Our question concerns TiSe2 (single layer): which share of Ti replaced by Zr yields a lattice parameter a of 3.7377 Å within 0.0100 Å? We proceed by running PET-MAD-S 1.6 calculations in UPET. Since calculations could be done at 0, 33.3, 66.7 and 100 % only, the question must be answered among these values.

A first calculation at 100 % yields 3.8096 Å. Too high at the outermost setting: the remaining candidates all lie on one side. Moving to 33.3 %, we obtain 3.6535 Å. The linear estimate from the last two runs is about 69 %. The nearest setting we can use is 66.7 %, giving 3.7360 Å. Since this is within the tolerance of the target value, the search is complete after three runs.